## Tuning the volume per atom of K2Si4O9 (P-1) by strain along [100] under uniaxial stress

The volume per atom of K2Si4O9 (P-1) should come to 15.72 Å³, within 0.02 Å³. I search over the strain along [100] under uniaxial stress, with PBEsol in VASP. I have no settings other than -2.4, -1.6, -0.8 and 0 % to work with.

Starting point 0 %. Result: 16.06 Å³. I need to correct a value that is too high. Given that stretching a crystal usually gives it more volume, the setting to try is -0.8 %. It yields 15.95 Å³. A linear estimate gives about -2.47 %. I take -2.4 %, the nearest setting, and get 15.73 Å³. That meets the target of 15.72 Å³, and I end the search.

All runs described above are listed below in the order I made them.

| strain (%) | volume per atom (Å³) |
|---|---|
| 0 | 16.06 |
| -0.8 | 15.95 |
| -2.4 | 15.73 |